## Adjusting the pressure to set the minimum optical phonon frequency of Ni2SbAs (P-6m2)

The search concerned Ni2SbAs (P-6m2): at which pressure would its minimum optical phonon frequency be 135 cm⁻¹, within 2 cm⁻¹? It was carried out with MACE-MPA-0 in MACE 0.3.16. Calculations could be performed at 0, 2, 4 and 8 GPa, and at these settings alone.

The search began at 8 GPa, where the value came out at 141 cm⁻¹. The first run used the extreme setting at one end of the available range, and its value was already too high. Only settings on one side of it could therefore bring the value down, and the next run used 2 GPa, which gave 124 cm⁻¹.

A straight line through the two most recent runs met the target at roughly 5.9 GPa. Since 4 GPa was the nearest available setting, it was taken next. It gave 130 cm⁻¹. Although the target of 135 cm⁻¹ lay between the results of the adjacent settings 4 GPa and 8 GPa, neither result fell within the tolerance. 4 GPa came closest, giving 130 cm⁻¹. Interpolating linearly between the two results, the target would have been reached at about 5.8 GPa.